Selecting a crystal from films with (001) faces by its ionisation energy

Among 11 films with (001) faces, I look for one whose ionisation energy is 4.709 eV within 0.100 eV. Each candidate gets its own r2SCAN calculation in VASP. The crystal structures used here had been relaxed beforehand with PBE.

From earlier calculations I already have the band gap for every candidate:

| candidate | crystal structure | film | band gap (eV) |
|---|---|---|---|
| SiGeO4(001) | P2_1/c | 4.7 Å | 4.8 |
| AgCl(001) | rock salt | 5.6 Å | 1.9 |
| ScN(001) | – | 14 Å, Sc at the surface | 0.3 |
| SnF2(001) | P4_12_12 | 10.6 Å | 3.6 |
| Si3Ge(001) | C2/m | 6.7 Å, H-capped | 1.9 |
| HfTiO4(001) | P2/c | 10.2 Å | 2.6 |
| KSbS2(001) | C2/c | 14.8 Å | 1.6 |
| HfGeO4(001) | I4_1/a | 7.9 Å | 4.0 |
| TaNO(001) | P2_1/c | 10.3 Å | 2.2 |
| AlPO4(001) | P2_1 | 9.0 Å | 4.3 |
| PbS(001) | rock salt | 9.0 Å | 1.3 |

Earlier results for films with (001) faces show that those with a larger band gap mostly have a higher ionisation energy. I use this to choose the next candidate.

My first run is for AlPO4(001), and the result is 8.203 eV. The result is above the target. Next is PbS(001), with a smaller band gap of 1.3 eV, which gives 4.648 eV. So the answer is PbS(001), with 4.648 eV, reached after two runs.